Biaxial strain in the (10-10) plane needed to reach a target band gap in ZnCdSn2O6 (R3)

The task is to find the biaxial strain in the (10-10) plane at which ZnCdSn2O6 (R3) has a band gap of 1.19 eV, to within 0.01 eV. The calculations use LDA in CP2K. Keep in mind that runs exist only for -1.5, -0.75, 0, +0.75 and +1.5 %, so the answer must be one of these settings.

At 0 %, the starting point, the result is 1.23 eV.

Too high so far. A second point is needed to see the direction, and the run at +0.75 % gives 1.19 eV. This is within the tolerance, so the search ends here.